Question: which of 16 crystals of space group P-3m1 reaches an elastic constant C12 of 64.5 GPa, within 6.0 GPa? Candidates are taken one by one and calculated with PBEsol in VASP 6.6.1.

For each candidate, the volume per atom is already available from earlier work. The table lists them.

```
candidate   volume per atom (Å³)
CdPb2S3                    23.59
ScAlCu2O4                  11.28
WMoN2                       9.89
Cs2AlCuCl6                 26.14
Sc3C2Cl                    14.61
Sc2Ga3InN6                 10.53
Th2ZrO6                    13.19
CsAu3Se2                   29.56
SrIn2H2                    18.75
Cd3Se2S                    21.52
LiIrS2                     15.56
Al2CuRu3                   12.95
HfTi2CN2                   10.27
Hf3CN2                     11.63
CdPb2Te2S                  28.53
Rb2PtGe2                   41.01
```

For crystals of space group P-3m1, earlier results suggest that volume per atom and elastic constant C12 move in opposite directions: a larger volume per atom usually means a lower elastic constant C12. This is how the candidates are chosen.

We start with Al2CuRu3. Its elastic constant C12 comes out as 156.2 GPa. That is above the target, so the next candidate has a larger volume per atom: CdPb2S3, at 23.59 Å³. It gives 51.3 GPa. From the last two results, a straight line meets the target at a volume per atom of roughly 22.25 Å³. Among those left, Cd3Se2S is nearest with 21.52 Å³, and its result is 54.0 GPa. The linear estimate from the last two results is a volume per atom of about 13.47 Å³. The closest remaining candidate is Th2ZrO6 (13.19 Å³). It gives 147.8 GPa. A straight line through the last two results puts the target at a volume per atom of about 20.59 Å³. Of the crystals left, SrIn2H2 comes nearest, at 18.75 Å³, and gives 37.0 GPa. Through the last two results a straight line suggests a volume per atom near 17.37 Å³. LiIrS2, at 15.56 Å³, is the nearest of the remaining candidates and gives 68.9 GPa. That matches the target 64.5 GPa within the tolerance, and the search ends after six runs.